Aim of this experiment: find the share of Br replaced by Cl that brings the density of Sc2PBr3 (P4/mmm) to 2.8 g/cm³ (tolerance 0.1 g/cm³). Method: PBE, as implemented in GPAW 26.7.0. In this protocol, the allowed settings are fixed to 0, 33.3, 66.7 and 100 %. Intermediate settings cannot be run.

We start at 33.3 % and obtain 3.5 g/cm³. The result lies above the target. Since one run gives no direction, we probe at 0 % and get 3.9 g/cm³. From a linear estimate through the two most recent runs, the target should lie at about 92 %. The next run is at 100 %, the nearest available setting, and gives 2.8 g/cm³. That is close enough to the target, and no further run is needed.